## Tuning TaCo2Rh (P4/mmm) to a wanted density by varying the biaxial strain in the (100) plane

At what biaxial strain in the (100) plane does TaCo2Rh (P4/mmm) reach a density of 13.36 g/cm³, to within 0.02 g/cm³? Calculations with PBEsol in GPAW can settle this. For this one, runs can be done at -0.75, 0, +0.75 and +1.5 % and nowhere in between.

The first run, at 0 %, gives 13.25 g/cm³.
The value so far is too low. Since stretching a crystal usually lowers its density, the next setting to try is -0.75 %, and that gives 13.35 g/cm³.
The result is within the tolerance around the target, which ends the search after two runs.